Screening crystals of space group I-4m2 for a target effective electron mass

This search covers 15 crystals of space group I-4m2. The target is an effective electron mass of 0.378 mₑ, within 0.070 mₑ. LDA calculations in CP2K are run for one candidate at a time.

Earlier calculations give the band gap for every candidate. The following table lists them.

| candidate | band gap (eV) |
|---|---|
| Zn4CdSe5 | 0.971 |
| VInSi2O8 | 1.119 |
| Hg3Pb2Se5 | 0.296 |
| Zn5TeSe2S2 | 1.091 |
| AlIn2AsP2 | 0.841 |
| Ga3As2P | 0.827 |
| Y2VAsO8 | 3.406 |
| Zn2CdS3 | 1.475 |
| AlIn6P7 | 0.804 |
| AlB2N3 | 3.148 |
| LaYV2O8 | 2.901 |
| ZrGeO4 | 3.283 |
| MgCd4Te3Se2 | 0.669 |
| Zn5TeSe4 | 0.984 |
| La3Ti2N3O4 | 0.856 |

Within crystals of space group I-4m2, the band gaps and effective electron masses from earlier results mostly rise together. A larger band gap thus points to a larger effective electron mass. This guides which candidate is tried next. The first candidate is Y2VAsO8. Its effective electron mass comes out as 1.976 mₑ. Too high, so we move to a smaller band gap. The candidate is AlIn6P7, at 0.804 eV. The calculation yields 0.070 mₑ. The target is estimated at a band gap of about 1.224 eV by a straight line through the last two points, and VInSi2O8, with 1.119 eV, is the closest remaining choice. It gives 1.857 mₑ. A straight line through the last two results puts the target at a band gap of about 0.858 eV. Of the crystals left, La3Ti2N3O4 comes nearest with 0.856 eV, and it gives 0.394 mₑ. The search stops at La3Ti2N3O4. Its value of 0.394 mₑ lies close enough to 0.378 mₑ.